Question: which of 11 crystals of space group P3m1 that contain carbon reaches a shear modulus of 51 GPa, within 6 GPa? I answer it one calculation at a time, with PBEsol in the unnamed code. Each candidate's formation energy, taken from earlier calculations, is shown below.

```
candidate  formation energy (eV/atom)
TaNb2CN2                        −1.00
VMoC                            −0.38
NbVBC                           −0.57
AlWMoC                          −0.08
Hf2TiCN2                        −1.60
TiNb2SiC4                        0.01
Ge3C                             0.56
Hf2NbC2N                        −1.15
NbAlC2                           0.04
TaAlCN                          −0.50
HfNbWC3                         −0.53
```

Previous results for crystals of space group P3m1 that contain carbon link formation energy and shear modulus. Those with a higher formation energy mostly have a lower shear modulus, and I choose on that basis.

First candidate: TaAlCN. Result: 80 GPa. The result is above the target, so the next pick has a higher formation energy. That is AlWMoC, with −0.08 eV/atom, and it gives 120 GPa. The rule of thumb fails for AlWMoC: its result moved away from the target. The formation energy alone is not enough. I continue. To bring the value down, we move to a higher formation energy and take Ge3C, at 0.56 eV/atom. The calculation gives 48 GPa. This crystal meets the target. Done after three runs.